At which strain along [100] under uniaxial stress does the transverse strain of CdHgS2 (Cm) come to −0.422 %, within 0.040 %? We answer this with PET-MAD-S 1.6 calculations in UPET. Runs are available at -1, -0.5, +0.5 and +1 % and at no other setting.

A first calculation at −0.5 % gives 0.152 %.
It is known that a crystal that is stretched in one direction usually shrinks across it. As the present result is too high, the search continues with +1 % and finds −0.418 %.
With this the search reaches −0.422 % within the tolerance and stops.